Among 13 films that contain hafnium, we calculate the ionisation energy of one candidate at a time with PBEsol in VASP, looking for one within 0.10 eV of 7.65 eV. The table below collects the mean nearest-neighbour distance of each candidate, taken from earlier calculations.

```
candidate          crystal structure                     film  mean nearest-neighbour distance (Å)
Hf2NiPtSn2(11-20)                R3m                    4.4 Å                                2.517
HfSO(001)                      P2_13                    5.7 Å                                2.092
Sr2HfTiO6(100)                  I4/m                    5.6 Å                                2.005
BaSrHf2O6(100)                 I-42m                    5.8 Å                                2.091
HfCdAs2O8(100)                 I-4m2                    6.9 Å                                1.792
HfGeO4(001)                   I4_1/a                   10.4 Å                                1.832
Hf3TiO8(001)                    Immm                   10.1 Å                                1.971
Hf2SN2(11-20)               P6_3/mmc                    3.6 Å                                2.114
HfWO4(100)                      P2_1                    9.8 Å                                2.002
RbHfAgTe3(010)                P2_1/m                    4.2 Å                                2.858
Hf5Se2O8(100)                      –  12 Å, Se at the surface                                2.108
HfZnO3(11-20)                    R3c                    5.3 Å                                1.945
SrHf2PbO6(100)                 I-42m                   11.4 Å                                2.115
```

The choice is guided by a pattern seen earlier in films that contain hafnium. Those whose mean nearest-neighbour distance is larger mostly have a lower ionisation energy.

First up is RbHfAgTe3(010), and its ionisation energy is 5.23 eV. That is too low, so the next pick has a smaller mean nearest-neighbour distance: SrHf2PbO6(100), at 2.115 Å. It gives 5.74 eV. Since the value falls short, we look for a smaller mean nearest-neighbour distance and choose HfCdAs2O8(100), with 1.792 Å. Its result is 7.61 eV. With this result, the search is over: this is the crystal we wanted, found after three runs.